The task: find the share of Nb replaced by Ta at which Nb4AsP3 (Cm) has a formation energy of -0.9426 eV/atom, give or take 0.0040 eV/atom. Each trial is a PBE calculation run in CP2K. For this exercise, a calculation can be done at 0, 25, 50, 75 and 100 %, but not in between or beyond these values.

Our first try is at 25 %, and it comes out at -0.9243 eV/atom. Since the result is too high and one point says nothing about the trend, we also try 0 %. This gives -0.9438 eV/atom.

That is within the tolerance of the target, so no further runs are needed. An interpolation between the runs shows that exactly -0.9426 eV/atom would come at about 1.5 %.